For In2SiGeO7 (Cm), the biaxial strain in the (001) plane is sought at which the band gap comes to 2.486 eV, with a tolerance of 0.006 eV. Each run uses PBE+D3 as implemented in SIESTA 5.4.2. Before these calculations, all structures were relaxed with PBEsol. The available runs are restricted to the settings -3, -2, -1 and 0 %.

At 0 %, the first run yields 2.408 eV. Because the initial run was made at the extreme setting and its value was too low, the search could continue in one direction only. At −1 % the value is 2.453 eV. Drawing a straight line through the two most recent results gives about −1.7 % for the target. The run at −2 %, the nearest available setting, gives 2.490 eV. This lies within the tolerance, and the search is complete after three runs.

For reference, the complete sequence of runs is tabulated below.

```
strain (%)  band gap (eV)
0                   2.408
−1                  2.453
−2                  2.490
```